## Which of the crystals of space group Fm-3m has the wanted effective hole mass

Which of 12 crystals of space group Fm-3m has an effective hole mass of 0.430 mₑ, within 0.070 mₑ? The effective hole mass is calculated for one candidate at a time, with PBEsol in VASP. Earlier calculations give the minimum direct gap of each candidate. The table lists them.

| candidate | minimum direct gap (eV) |
|---|---|
| K2YAuCl6 | 2.61 |
| Cs2TlBiCl6 | 1.75 |
| Rb2TlBiCl6 | 1.73 |
| K2LuAgI6 | 2.17 |
| Rb2KAsF6 | 4.49 |
| K3PCl6 | 2.92 |
| Cs2CdPbBr6 | 2.50 |
| Rb2NaSbCl6 | 3.16 |
| ScInTl2F6 | 2.23 |
| Rb2AgBiCl6 | 2.67 |
| Rb2KBiF6 | 4.75 |
| K2TlBiCl6 | 1.71 |

For crystals of space group Fm-3m, earlier results help. When the minimum direct gap is larger, the effective hole mass is mostly larger as well. The choice follows this trend. We start with ScInTl2F6. The result is 1.298 mₑ. The value is above the target. Next is Rb2TlBiCl6, with a smaller minimum direct gap of 1.73 eV. It gives 0.174 mₑ. Next comes a linear estimate: a minimum direct gap of about 1.84 eV. That points to Cs2TlBiCl6, whose minimum direct gap is 1.75 eV. It gives 0.180 mₑ. That is too low. So a crystal with a larger minimum direct gap comes next: K2LuAgI6, whose minimum direct gap is 2.17 eV. It gives 0.459 mₑ. Close enough. This is the crystal with a result near 0.430 mₑ, and no more candidates are needed.